Here we search for the biaxial strain in the (0001) plane that gives Zn5CdO6 (P3m1) a volume per atom of 13.037 Å³, with a tolerance of 0.010 Å³, by running PBE calculations in VASP. Runs are available at -1.5, -1, -0.5 and 0 % and at no other settings.

Our starting point is 0 %, which gives 13.105 Å³. It helps to recall that stretching a crystal usually gives it more volume. With the value too high, this points us toward -1 %, which gives 12.957 Å³. Drawing a straight line through the last two results, we expect the target near -0.46 %. We run at -0.5 %, the closest setting we can use, and get 13.031 Å³. This is within the tolerance of the target, so the search ends here after three runs.